Among 13 crystals that contain barium, we seek a crystal whose elastic constant C11 equals 44 GPa to within 7 GPa. Candidates are calculated one after the other with PET-MAD-S 1.6, using UPET. From earlier calculations, the volume per atom of the candidates is as follows.

| candidate | structure | volume per atom (Å³) |
|---|---|---|
| Ba2TiO4 | I4/mmm | 15.26 |
| BaAlGe | P-6m2 | 28.32 |
| BaZrTe3 | P6_3/mmc | 34.76 |
| BaI2 | fluorite | 47.59 |
| Ba2CaF6 | P-3m1 | 17.69 |
| BaPbCl2F2 | R-3m | 25.79 |
| Ba3SeS2 | P-3m1 | 34.18 |
| BaRh2AsP | I4mm | 20.72 |
| BaRh2Sb2 | I4/mmm | 25.23 |
| Ba2NbSbS6 | P-3m1 | 26.28 |
| Ba2CaWSe6 | I4/m | 28.54 |
| Ba2LaTaO6 | Fm-3m | 16.36 |
| Ba2SbI | P4/mmm | 44.13 |

In earlier results for crystals that contain barium, the volume per atom and the elastic constant C11 mostly move in opposite directions, a larger volume per atom corresponding to a lower elastic constant C11. This trend directs the search.

Starting with BaAlGe, one obtains 108 GPa. The value lies above the target. Choosing a larger volume per atom, the next candidate is BaZrTe3 at 34.76 Å³, giving 52 GPa. Being above the target, the result points to a crystal with a larger volume per atom. For Ba2SbI, with 44.13 Å³, the calculation gives 45 GPa. This is the crystal that was looked for, and the search stops here.